Which of 8 crystals that contain tellurium comes to an effective hole mass of 0.140 mₑ, give or take 0.010 mₑ? To find out, PBEsol+D3(BJ) calculations in GPAW 26.7.0 are run for one candidate at a time. Structural relaxation was done separately, with r2SCAN, prior to the calculations reported here. Values of the minimum direct gap from earlier calculations are available for all candidates and are shown below.

| candidate | structure | minimum direct gap (eV) |
|---|---|---|
| Be2TeSe | I-42d | 3.611 |
| LiInTe2 | P3m1 | 0.971 |
| Ag6SbPTe6 | R3m | 0.509 |
| AlInAg2Te4 | I-4 | 0.536 |
| Zn2CdTe3 | Cmc2_1 | 0.933 |
| AlInCu2Te4 | I-4 | 0.458 |
| Li2AlInTe4 | I-4 | 1.814 |
| Zn5HgTe6 | Pm | 0.657 |

For crystals that contain tellurium, earlier calculations indicate that where the minimum direct gap is larger, the effective hole mass is mostly larger as well. This trend steers the search.

1. The crystal Zn2CdTe3 comes first, and its effective hole mass turns out to be 0.194 mₑ.
2. The value is too high, which points to a smaller minimum direct gap. The next choice, AlInCu2Te4 at 0.458 eV, yields 0.143 mₑ.

The value is close enough to the target of 0.140 mₑ, so the search ends with this crystal.